**Searching crystals that contain fluorine for a wanted bulk modulus**

Among 10 crystals that contain fluorine, I searched for one with a bulk modulus of 50.78 GPa, to within 2.00 GPa, calculating candidates one by one with PBEsol in the unnamed plane-wave code.

From earlier calculations I already have the volume per atom for every candidate, listed below.

| candidate | volume per atom (Å³) |
|---|---|
| MgHfF6 (R-3) | 15.797 |
| Cs2LiLaF6 (Fm-3m) | 17.825 |
| NaMgF3 (Pnma) | 11.309 |
| Rb2AgPdF6 (I4/mmm) | 16.198 |
| Cs3KF4 (Pm-3m) | 24.931 |
| LiTaF3 (P6_3/mmc) | 17.112 |
| NaLi4F5 (I4/mmm) | 9.140 |
| ZnF2 (rutile) | 11.604 |
| Ca2ClF3 (R3m) | 16.524 |
| Ba2SrPbI2Cl2F4 (Pm) | 24.402 |

I rely on a trend seen in earlier results for crystals that contain fluorine: those with a larger volume per atom mostly have a lower bulk modulus.

The first run, on Rb2AgPdF6, gives 52.85 GPa. That is too high, so I take a crystal with a larger volume per atom: Ca2ClF3, with 16.524 Å³. It gives 50.94 GPa. The result is close enough to 50.78 GPa, which makes this the crystal I was after.